This search targets a density of 13.16 g/cm³ (within 0.01 g/cm³) for PtIrSiGe (P2_1/m), varying the strain along [010] under uniaxial stress. All runs use MACE-MPA-0 in MACE. Runs can be performed at -4.5, -3, -1.5 and 0 %, but not at any intermediate setting.

At 0 %, the first result is 12.99 g/cm³. The value we have is too low, and stretching a crystal usually lowers its density. This places the next run at -1.5 %, which returns 13.05 g/cm³. By a linear estimate the target lies near -4.2 %. The nearest setting we can use is -4.5 %, which gives 13.16 g/cm³. This matches the target of 13.16 g/cm³ within the tolerance, so the search ends.

Here is the full list of runs, in the same order as they were made.

```
strain (%)  density (g/cm³)
0                     12.99
-1.5                  13.05
-4.5                  13.16
```